To find the biaxial strain in the (001) plane that gives Si4SnC5 (I-4m2) a minimum direct gap of 2.851 eV within 0.005 eV, I ran a series of PBE0 calculations with VASP. The structures used here had previously been relaxed with PBE. I could run the calculations only at the following settings: -1.5, -0.75, 0, +0.75 and +1.5 %.

I began at 0 %, which gave 2.842 eV. The value was too low. Since one run alone does not indicate the direction, a second run followed at -1.5 %, giving 2.894 eV. With the target bracketed by -1.5 % and 0 %, I chose -0.75 %, which lies in between, and obtained 2.867 eV. The search ended without a match. The target of 2.851 eV falls between the results for the neighbouring settings -0.75 % and 0 %, but both lie outside the tolerance. I report 0 % as the closest, at 2.842 eV, and linear interpolation places the target near -0.27 %.